## Search among crystals that contain aluminium for a given effective hole mass

Target: an effective hole mass of 0.225 mₑ within 0.040 mₑ. Candidates: 11 crystals that contain aluminium. Calculations: PBE, Quantum ESPRESSO, one at a time. Values of minimum direct gap from earlier calculations are as follows.

```
candidate	structure	minimum direct gap (eV)
Sc3AlInN5	R3m	1.668
YSc4Al2InN8	Cm	2.363
ScAlGa2N4	P-4m2	2.420
Al3Ga2As2P3	Imm2	1.631
Sc3AlGa2N6	Cm	2.421
Al2CdTe4	spinel	0.738
Al3Ga2As3P2	Imm2	1.376
YAlN2	C2/m	2.039
Al2AsP	P2_13	0.683
YAlN2	P-4m2	2.262
ScAl2In3N6	P31m	1.228
```

In earlier results for crystals that contain aluminium, the effective hole mass is mostly larger where the minimum direct gap is larger. This is used to select among the candidates. First candidate: YAlN2 (C2/m), with an effective hole mass of 1.067 mₑ. Too high, so a crystal with a smaller minimum direct gap is next: ScAl2In3N6, with minimum direct gap 1.228 eV. It gives 0.544 mₑ. Estimate (straight line, last two results): minimum direct gap of 0.733 eV. Remaining candidate closest to it: Al2CdTe4, 0.738 eV. Result: 0.422 mₑ. Above the target, so the choice moves to a smaller minimum direct gap. Al2AsP (0.683 eV) gives 0.207 mₑ. The target is 0.225 mₑ, and this crystal meets it. Total: four runs.